At which share of C replaced by Ge does the lattice parameter a of SiC (zinc blende) come to 5.483 Å, within 0.060 Å? We answer this with PBE calculations in Quantum ESPRESSO. We can only run the calculation at 0, 25, 75 and 100 %.

At 75 %, the first run gives 5.284 Å.

The value is too low. With a single run we cannot yet tell the direction, so the next run is at 25 %, which gives 4.684 Å.

A straight line through the last two runs reaches the target at about 92 %. The nearest available setting is 100 %, which gives 5.599 Å.

The search ends without a match. Results for 75 % and 100 %, two neighbouring settings, fall on either side of 5.483 Å, and neither is close enough. The nearest is 100 %, which gave 5.599 Å. Interpolating linearly between them gives about 91 % for the target.